Tuning the change in volume per atom of MgFePbH6 (F-43m) by pressure

Aim: to find the pressure at which the change in volume per atom of MgFePbH6 (F-43m) reaches -9.3 %, within 0.6 %. Method: PBEsol calculations in VASP. No setting other than 4, 8, 12 and 16 GPa can be used in the runs.

Run 1, at 12 GPa, gives -13.2 %. Too low. To learn which direction raises it, the next run is at 4 GPa, which gives -5.3 %. A straight line through the last two runs reaches the target at about 8.1 GPa. The nearest available setting is 8 GPa, which gives -9.6 %. With this result inside the tolerance, the search is concluded.